This section concerns the biaxial strain in the (0001) plane needed for the minimum direct gap of Si7SnC8 (P3m1) to reach 2.560 eV, within a tolerance of 0.030 eV. I ran r2SCAN calculations in GPAW at successive settings. Calculations can be carried out only at the following settings: -1.6, -0.8, 0, +0.8 and +1.6 %.

My first run used 0 % and gave a value of 2.954 eV. The result is too high, but one point cannot show the direction of change, so I added a run at -1.6 %. This gave 2.574 eV. With 2.574 eV at -1.6 %, the target of 2.560 eV is met after two runs in total.